## Looking through crystals that contain cadmium for a target minimum direct gap

I looked for a crystal with a minimum direct gap of 2.19 eV, within 0.07 eV, among 8 crystals that contain cadmium, working through them one at a time with HSE06@PBE in GPAW. For the structures, I took the ones previously relaxed with PBE.

Below is a table of the candidates with their mean atomic mass, known in advance.

\begin{tabular}{lr}
\hline
candidate & mean atomic mass (u) \\
\hline
Mg3Zn2CdSe6 (P3m1) & 66 \\
Cd3Te2Se (P3m1) & 112 \\
Mg2ZnCdO4 (P4/mmm) & 36 \\
BeCdHgTe3 (P3m1) & 117 \\
CdHBrO (P6\_3mc) & 52 \\
BeCd2HgS4 (Pm) & 70 \\
Zn3CdO4 (P-4m2) & 47 \\
Zn2Cd3HgSe6 (P3m1) & 95 \\
\hline
\end{tabular}

For crystals that contain cadmium, earlier results show the mean atomic mass and minimum direct gap mostly move in opposite directions: where the mean atomic mass is higher, the minimum direct gap is mostly smaller. That guided the choice. The search began with BeCdHgTe3, at 1.07 eV. Being too low, the result pointed to a crystal with a lower mean atomic mass. That was BeCd2HgS4, at 70 u, with a result of 1.88 eV. A straight line through the last two results puts the target at a mean atomic mass of about 52 u. Of the crystals left, CdHBrO comes nearest, at 52 u, and it gave 2.67 eV. On a straight line through the previous two points the target falls at a mean atomic mass of about 63 u. Taking the nearest candidate left, Mg3Zn2CdSe6 (66 u), gave 2.05 eV. We have now finished four runs without finding a suitable crystal. Taken together, the search rule and the results suggest a mean atomic mass somewhere between 52 u and 66 u, with 2.19 eV as the value we were after, but there is no candidate left to try in that range. For reference, the closest value came from Mg3Zn2CdSe6, which gave 2.05 eV.